Finding the biaxial strain in the (0001) plane that gives LaAlH6 (R-3m) a chosen density

The goal is to find the biaxial strain in the (0001) plane that gives LaAlH6 (R-3m) a density of 3.75 g/cm³, within 0.01 g/cm³. Calculations with MACE-MPA-0+D3(BJ) in MACE are used for this. Results can be computed for -0.5, 0, +0.5 and +1 %, but not for any other setting.

I started at 0 %. This gives 3.78 g/cm³.

So far the result is too high. Since stretching a crystal usually lowers its density, the next setting should be +1 %. The run with +1 % gives 3.71 g/cm³.

The last two runs define a straight line. This line reaches the target at roughly +0.43 %. The run at the nearest setting, +0.5 %, gives 3.75 g/cm³.

The result matches 3.75 g/cm³ within the tolerance. So the search stops after three runs.

Here are all the runs in the order they were carried out.

| strain (%) | density (g/cm³) |
|---|---|
| 0 | 3.78 |
| 1 | 3.71 |
| 0.5 | 3.75 |